Among 9 crystals that contain niobium, we want one whose Young's modulus is 429 GPa, within 10 GPa. The Young's modulus comes from PET-OMat-S calculations in UPET 0.3.1, one crystal at a time.

Earlier calculations provide one more number per candidate, the mean nearest-neighbour distance. See the table.

| candidate | structure | mean nearest-neighbour distance (Å) |
|---|---|---|
| Cs3NbAl2Si3 | P-62m | 3.0046 |
| NbCo6Mo | P-6m2 | 2.4964 |
| NbMo | P4/nmm | 2.7770 |
| Ti2NbMoSi8 | C222 | 2.5259 |
| Ti2NbMoC4 | R3m | 2.1860 |
| Ta4Nb2N3 | Cm | 2.1578 |
| Nb2VB3 | I4/mmm | 2.2116 |
| Ta2NbCN2 | Ima2 | 2.1191 |
| Na2TaNbP4 | C2/m | 2.6342 |

We use a trend from earlier results. In crystals that contain niobium, a larger mean nearest-neighbour distance usually comes with a lower Young's modulus. Candidate 1 is NbCo6Mo. We get a Young's modulus of 292 GPa. The value is below the target. So the next crystal should have a smaller mean nearest-neighbour distance. Ti2NbMoC4 has 2.1860 Å, and it gives 423 GPa. So this crystal is the one we wanted. We stop.